The task is to find the share of S replaced by Se at which HfS2 (single layer) has a mean nearest-neighbour distance of 2.5676 Å, to within 0.0040 Å. The calculations use PBEsol in Quantum ESPRESSO. Calculations are available only at the following settings: 0, 16.7, 83.3 and 100 %.

The search starts at 83.3 %, and the value there is 2.6235 Å. Too high so far. A second point is needed to see the direction, and the run at 0 % gives 2.5554 Å.

The last two results, joined by a straight line, reach the target at about 15 %. Taking the nearest available setting, 16.7 %, gives 2.5663 Å. The value of 2.5663 Å at 16.7 % meets the target of 2.5676 Å, so the search is complete after three runs.